**Finding a wanted work function among films that contain lithium**

Here we go through 10 films that contain lithium, calculating the work function of one at a time with PBEsol in Quantum ESPRESSO, until one reaches 4.34 eV within 0.06 eV.

The mean nearest-neighbour distance of each candidate is known from previous calculations and is given in the table.

| candidate | crystal structure | film | mean nearest-neighbour distance (Å) |
|---|---|---|---|
| BaLi4P2(110) | I4_1/amd | 4.9 Å | 2.45 |
| Li2Pt(11-20) | P6/mmm | 10.4 Å | 2.46 |
| LiFe6Ge4(0001) | R-3m | 19.1 Å | 2.43 |
| LiAuSn2(10-10) | P-3m1 | 11.3 Å | 2.67 |
| LiC6(10-10) | P6/mmm | 11.2 Å | 1.51 |
| Li2GaPd(110) | F-43m | 6.4 Å | 2.51 |
| Ba2LiOsO6(110) | Fm-3m | 11.4 Å | 2.06 |
| LiCoO2(11-20) | R-3m | 8.4 Å | 1.89 |
| Li4NiPdAs4(100) | C2/m | 12.6 Å | 2.51 |
| LiAl2Rh(110) | Heusler | 6.4 Å | 2.54 |

For films that contain lithium, earlier results suggest that as the mean nearest-neighbour distance rises, the work function tends to fall. That helps in choosing which candidate to try.

We start with LiAuSn2(10-10), which gives 3.99 eV. The result is below the target. Next is Li2GaPd(110), with a smaller mean nearest-neighbour distance of 2.51 Å, which gives 3.65 eV. With Li2GaPd(110), we moved away from the target, which the rule of thumb did not predict. The mean nearest-neighbour distance alone does not decide the outcome. The search continues. We need a higher value, so we choose Ba2LiOsO6(110) with its smaller mean nearest-neighbour distance of 2.06 Å. It gives 4.19 eV. A linear estimate from the last two results places the target near a mean nearest-neighbour distance of 1.94 Å. The closest remaining candidate is LiCoO2(11-20), with 1.89 Å. It gives 4.37 eV. This crystal is the one we were looking for.